Calculations with mBJ, run in VASP, were used to find the biaxial strain in the (11-20) plane that brings the minimum direct gap of MgCN2 (R-3m) to 6.25 eV, allowing a deviation of 0.01 eV. Structural relaxation was done separately, with HSE06, prior to the calculations reported here. For this question the available runs cover -1.5, -1, -0.5 and 0 % only.

At 0 %, the starting point, the calculation yields 6.19 eV. The opening run sat at the end of the available range and fell short of the target. Only one direction is left to try, so −1 % follows, with a result of 6.25 eV. The value is close enough to the target of 6.25 eV, which ends the search after two runs.